# Search for a target entropy at 298 K among crystals that contain phosphorus

Among 10 crystals that contain phosphorus, one with an entropy at 298 K of 26.6 J/(K·mol of atoms) within 0.4 J/(K·mol of atoms) is sought. Candidates are calculated one after another using PET-OMAD-S in UPET.

Values of volume per atom for the candidates, obtained in earlier calculations, are collected in the table below.

| candidate | structure | volume per atom (Å³) |
|---|---|---|
| GaBP2 | P3m1 | 15.5 |
| LiHgP | half-Heusler | 18.5 |
| In4AsP3 | R3m | 26.1 |
| InP | zinc blende | 25.4 |
| In4SbP3 | P-43m | 27.5 |
| Al3As2P | I-4m2 | 22.0 |
| BaFe2P2 | I4/mmm | 17.3 |
| Al3Sb2P | I-4m2 | 25.9 |
| SrZn2P2 | P-3m1 | 19.9 |
| BaNaP | P-62m | 27.7 |

Earlier calculations on crystals that contain phosphorus indicate that volume per atom and entropy at 298 K mostly rise together: a larger volume per atom usually accompanies a higher entropy at 298 K. The candidates are chosen accordingly.

Calculated first, InP has an entropy at 298 K of 32.2 J/(K·mol of atoms). The value lies above the target. The search therefore moves to SrZn2P2, with a smaller volume per atom of 19.9 Å³, and obtains 31.8 J/(K·mol of atoms). This is too high, so a crystal with a smaller volume per atom is taken next: GaBP2, whose volume per atom is 15.5 Å³. It gives 19.8 J/(K·mol of atoms). A straight line through the last two results places the target at a volume per atom of about 18.0 Å³. Of the remaining candidates, LiHgP comes closest (18.5 Å³) and gives 35.0 J/(K·mol of atoms). Joining the two latest results by a straight line gives a volume per atom of roughly 16.8 Å³ for the target. Among those left, BaFe2P2 (17.3 Å³) is nearest, and its result is 26.5 J/(K·mol of atoms). With its result inside the tolerance, this crystal is the one sought, and no further candidates are examined.